# Which strain along [010] under uniaxial stress gives YAlGaN3 (P2_1) the effective electron mass we want?

I want the effective electron mass of YAlGaN3 (P2_1) to come to 0.784 mₑ, within 0.010 mₑ, and I search for the strain along [010] under uniaxial stress that achieves this with PBE calculations in VASP. Keep in mind that the calculations cover just 0, +0.8, +1.6 and +2.4 %. Values in between were not computed.

I start at 0 % and get 0.692 mₑ.

My first run already used a setting at one end of the range, and its value came out too low. That leaves only settings on one side, so I try +0.8 % next. It gives 0.734 mₑ.

A straight line through the last two runs reaches the target at about +1.75 %. The nearest setting available is +1.6 %, and it gives 0.783 mₑ.

That is close enough to 0.784 mₑ, and the search ends.